## Tuning the in-plane stress of TiSiGe (Fdd2) by biaxial strain in the (001) plane

For TiSiGe (Fdd2), we look for the biaxial strain in the (001) plane that gives an in-plane stress of 2.9 GPa within 0.6 GPa. The in-plane stress is calculated with PET-OMat-S, using UPET. Runs can be done at -1.6, -0.8, +0.8 and +1.6 %, and at no other setting.

The first setting tried is −1.6 %, which gives −6.1 GPa.

At this point the result is too low. It is known that more stretching needs more tensile stress. Applying this, the next setting is +0.8 %, and the run gives 2.7 GPa.

This lies within the tolerance around the target, and the search is complete after two runs.